This search sought the biaxial strain in its plane giving GeSe (single layer) an electron affinity of 3.40 eV, within 0.01 eV. All runs used HSE06@PBE with GPAW 26.7.0. All structures were taken from prior relaxations with PBEsol. Runs were possible only at 0, +0.8, +1.6 and +3.2 %.

The first run, at 0 %, gave 3.14 eV. Run 1, at the end of the range, fell short of the target. The search therefore continued on the one remaining side with +0.8 %, which gave 3.21 eV. A linear estimate from the last two runs put the target near +2.97 %. The run at +3.2 %, the closest setting available, gave 3.40 eV. The tolerance was met at this point, and the search for 3.40 eV was complete.

The runs were carried out in the following order.

| strain (%) | electron affinity (eV) |
|---|---|
| 0 | 3.14 |
| 0.8 | 3.21 |
| 3.2 | 3.40 |